### A search among crystals that contain oxygen for a chosen volume per atom

Which of 13 crystals that contain oxygen has a volume per atom of 9.22 Å³, within 0.10 Å³? The volume per atom is calculated for one candidate at a time, with PBE+U in VASP.

We already have the mean atomic mass for all candidates:

| candidate | mean atomic mass (u) |
|---|---|
| K3V2SbO6 (C2/m) | 36.4 |
| Ba2VPtO6 (Fm-3m) | 61.7 |
| Gd3Si2ClO8 (C2/c) | 49.4 |
| Ca2Ta3Ni2O10 (Fmm2) | 53.0 |
| Li3Mn2CoO6 (P1) | 23.8 |
| Mn3ZnFe8O16 (R3m) | 33.3 |
| ZrCr4Sn5O15 (Cmm2) | 45.3 |
| Cr2Hg2OF6 (I4_1/amd) | 57.7 |
| CrCu2OF4 (Cmcm) | 33.9 |
| Eu2Ta2O7 (Cmcm) | 70.7 |
| Ta2Mn3O8 (C2/c) | 50.4 |
| V3ZnO7 (R-3) | 30.0 |
| Gd3WBO9 (P6_3) | 57.9 |

The choice is guided by earlier results. In crystals that contain oxygen, a higher mean atomic mass mostly comes with a larger volume per atom. The search begins with CrCu2OF4. It gives 13.26 Å³. Above target, so the search turns to a lower mean atomic mass. Li3Mn2CoO6 has 23.8 u and gives 9.20 Å³. That is close enough to 9.22 Å³. The search ends after two runs.